The mean nearest-neighbour distance of MnB2 (P6/mmm) as a function of biaxial strain in the (0001) plane, with a search for a target value

I look for the biaxial strain in the (0001) plane at which the mean nearest-neighbour distance of MnB2 (P6/mmm) comes to 1.927 Å, within 0.002 Å, using PET-OMat-S in UPET. I can give results for -1.6, -0.8, 0, +0.8 and +1.6 % only, since these are the settings at which runs are possible.

The run at 0 % comes first and gives 1.905 Å. Because stretching a crystal usually moves its atoms apart and the current value is too low, the next setting to try is +0.8 %. It gives 1.917 Å.

From a straight line through the last two points, the target should lie at about +1.47 %. The closest setting I can use is +1.6 %, and it gives 1.928 Å. This is within the tolerance, so I stopped after three runs.